### Al5As2P3 (Imm2): choice of share of P replaced by Sb for a target lattice parameter a

Question: which share of P replaced by Sb brings the lattice parameter a of Al5As2P3 (Imm2) to 4.229 Å, within 0.010 Å? Method: PBEsol in VASP 6.6.1. Only 0, 33.3, 66.7, 83.3 and 100 % can be used as settings.

The search starts at 0 %. The result there is 3.929 Å. An extreme setting was tried first. The value it gave was too low. Only one direction is left open. With 33.3 %, the value is 4.028 Å. The last change moved the value the right way. Going further, to 66.7 %, gives 4.128 Å. Still short of the target, though the last step helped. The search goes on to 83.3 %. There the value is 4.175 Å. The direction was right, the distance too short. A run at 100 % gives 4.225 Å. That is within the allowed distance from 4.229 Å. The search is complete.